The band gap across crystals that contain gallium and the search for a target value

The question: which of 13 crystals that contain gallium has a band gap of 0.72 eV, within 0.06 eV? The band gap is calculated with r2SCAN+D4 in the unnamed code, one candidate at a time. Earlier calculations give the formation energy of each candidate. The table lists these values.

```
candidate      structure  formation energy (eV/atom)
GaSe                 R3m                     -0.6819
GaCuSiO4              Cc                     -1.9853
Al2GaSbAs2          P3m1                     -0.3925
GaSb            wurtzite                     -0.2018
AgGaS2             I-42d                     -0.6905
GaIn2Sb2P           P3m1                     -0.2215
AlGa3O6               Cm                     -2.4396
GaSe                Pnnm                     -0.5814
GaAlSb2           Pmn2_1                     -0.2238
Al5Ga3As4P4           Cm                     -0.3435
Ga5AsP3N            Imm2                     -0.3978
AlGa2Tl3TeSe5         Cm                     -0.4788
GaIn2Sb3            P3m1                     -0.1974
```

Earlier results for crystals that contain gallium show a trend. Those with a higher formation energy mostly have a smaller band gap. We use this to guide the choice. Starting with GaSe (R3m), we obtain 1.48 eV. Above the target, so we move to a higher formation energy. GaIn2Sb3 (-0.1974 eV/atom) yields 0.00 eV. The linear estimate from the last two results is a formation energy of about -0.4331 eV/atom. Among the remaining candidates, Ga5AsP3N is nearest, with -0.3978 eV/atom. The result is 0.90 eV. Linear estimate from the last two results: formation energy about -0.3577 eV/atom. Closest remaining candidate Al5Ga3As4P4 (-0.3435 eV/atom) gives 0.70 eV. This is the crystal we wanted. No further candidates are needed.